Among 13 crystals of space group Cmcm that contain arsenic, I look for one with a formation energy of −1.006 eV/atom, within 0.040 eV/atom, calculating one candidate at a time with PBEsol in VASP.

The table below lists the volume per atom of each candidate from earlier calculations.

| candidate | volume per atom (Å³) |
|---|---|
| InAs | 23.22 |
| Al3SbAs2 | 19.74 |
| NaAsF4 | 19.29 |
| Ta3As2P | 16.47 |
| K2AuAs | 28.81 |
| K2AgAs | 29.02 |
| K2NiAs2 | 25.74 |
| Al3Sb2As | 21.44 |
| AlAs | 18.07 |
| GaIn2As3 | 25.37 |
| EuRh2SiAs | 16.98 |
| CdAgAsO4 | 13.39 |
| Li9Sb2As | 18.08 |

For crystals of space group Cmcm that contain arsenic, earlier results show the volume per atom and the formation energy mostly rising together. I use this to pick the next candidate.

The first candidate is AlAs, with a formation energy of −0.234 eV/atom.

That is too high, so I take a crystal with a smaller volume per atom next: Ta3As2P, whose volume per atom is 16.47 Å³. It gives −0.648 eV/atom.

A linear estimate places the target at a volume per atom near 15.09 Å³. Among the remaining crystals, CdAgAsO4 with 13.39 Å³ is closest. It gives −1.033 eV/atom.

This meets the target −1.006 eV/atom within the tolerance, and the search ends with this crystal.